We want the strain along [010] under uniaxial stress at which Ti2Pt2SiGe (Pmn2_1) has a transverse strain of -0.312 %, to within 0.030 %, and we find it with MACE-MPA-0 calculations in MACE. Results can be obtained for -1, -0.5, +0.5 and +1 % and nothing in between.

To begin with, a run at -1 % gives 0.324 %.

With the current value too high, we can use a simple physical fact. A crystal that is stretched in one direction usually shrinks across it. Following this, the search moves to +0.5 % and obtains -0.160 %.

The linear estimate from the last two runs is about +0.97 %. The nearest setting to that is +1 %, and the run there gives -0.321 %.

That is close enough, and the search ends.

Here is the full list of runs, set out in the order in which they were made.

| strain (%) | transverse strain (%) |
|---|---|
| -1 | 0.324 |
| 0.5 | -0.160 |
| 1 | -0.321 |